**Which pressure brings NbN (WC type) to the wanted lattice parameter a**

To find the pressure at which the lattice parameter a of NbN (WC type) comes to 2.921 Å (within 0.002 Å), I did a series of PBEsol calculations with VASP. Runs are possible at 0, 4, 8 and 12 GPa and at no setting in between.

Starting at 8 GPa, the calculation gave 2.910 Å. With the current value too low, and given that pressure usually shortens the lattice parameters, the sensible next step was 4 GPa. It produced 2.922 Å. With that, the target of 2.921 Å is met within the tolerance, and the search is done.